We want to find the biaxial strain in the (10-10) plane at which the band gap of SiO2 (P6_222) reaches 6.090 eV, within 0.010 eV. We answer this with calculations using r2SCAN in VASP 6.6.1. Only the following settings are possible for the runs: -1.2, 0, +1.2 and +2.4 %.

We start at +1.2 %. The result is 6.205 eV. The value is too high. With only one run, we do not know which direction helps. We try +2.4 % next and get 6.087 eV.

This is within the tolerance, and the search is finished. By interpolation between the runs, the exact target of 6.090 eV lies at about +2.37 %.